Goal of this workflow: a birefringence of -0.0045 (within 0.0008) for Cs2BrCl (P4/mmm), reached by adjusting the biaxial strain in the (001) plane. Each run is a PBEsol calculation in VASP. The set of settings that can be run is fixed to -3, -1.5, 0, +1.5 and +3 %.

To begin, we calculate at +1.5 %. The result is -0.0009. Too high so far. A second run at -1.5 % will show which direction to take, and it gives 0.0071. Drawing a straight line through the last two points puts the target near +2.8 %. We run at +3 %, the closest setting we can use, and get -0.0043. The result falls within the tolerance, which completes the search.

All runs are summarised in the following table, kept in the order in which they ran.

| strain (%) | birefringence, extraordinary less ordinary index |
|---|---|
| 1.5 | -0.0009 |
| -1.5 | 0.0071 |
| 3 | -0.0043 |